At which strain along [001] under uniaxial stress does the uniaxial stress of Zn3HgTeS3 (Cm) reach 0.381 GPa, to within 0.090 GPa? Calculations with r2SCAN in the unnamed plane-wave code answer this. The available settings are -1.5, -0.75, +0.75 and +1.5 %, and no others.

Starting at -1.5 %, the value comes out at -0.867 GPa.

+0.75 % is tried next because the value so far is too low and more stretching needs more tensile stress. The result is 0.431 GPa.

This lies close enough to the target of 0.381 GPa, and the search stops after two runs.